This entry determines, by r2SCAN calculations in the unnamed code, the share of Si replaced by Al at which Si7Ge (Cm) attains a distance to the site's neighbours of 2.429 Å within 0.001 Å. The available settings are limited to 0, 1.59, 2.38 and 3.57 %. No other settings can be run.

I start at 3.57 % and obtain 2.436 Å. I began at an extreme setting, and the value came out too high. That leaves the settings on a single side, and of these I take 2.38 % next. The result is 2.432 Å. Drawing a straight line through the two latest results, I expect the target at roughly 1.49 %. The nearest setting I can use is 1.59 %. It gives 2.429 Å. With this value inside the tolerance, the search is complete after three runs.